### SiGeN2O (P2_1): thickness of a film with (100) faces for a specified band gap

This search finds the thickness of a film with (100) faces for which SiGeN2O (P2_1) reaches a band gap of 5.23 eV, with a tolerance of 0.02 eV. Runs use PBE0@PBE in GPAW. Structural relaxation was done separately, with PBEsol, before these runs. Only the following settings are available for runs: 4.8, 9.6, 14.4 and 19.2 Å.

At 9.6 Å, the result is 5.06 eV.
The first value was too low. A run at 4.8 Å, made to find the direction, gives 4.86 eV.
Reversing direction to 14.4 Å gives 5.18 eV.
The last step went the right way but not far enough. The next run, at 19.2 Å, gives 5.23 eV.
With this result inside the tolerance, the search ends. It took four runs.